## Shear modulus of Si3Sn (Fmm2) as a function of share of Si replaced by Ge

Calculations with PET-OMAD-S in UPET 0.3.1 are used to identify the share of Si replaced by Ge that brings the shear modulus of Si3Sn (Fmm2) to 29.8 GPa, within 0.5 GPa. For this purpose, computations are limited to the values 0, 33.3, 66.7 and 100 %.

The starting point is 100 %, which gives 20.3 GPa. A result below the target at the outermost setting leaves only one direction open for the search. The calculation proceeds to 66.7 %, which gives 24.5 GPa.

The last two runs, joined by a straight line, indicate the target at roughly 25 %. The closest setting that can be used is 33.3 %, where the result is 27.9 GPa. Drawing a straight line through the two most recent runs gives an estimate of about 15 %. Of the available settings, 0 % lies nearest, and the run there gives 29.7 GPa. The target is thereby reached within the tolerance, and the search closes after four runs.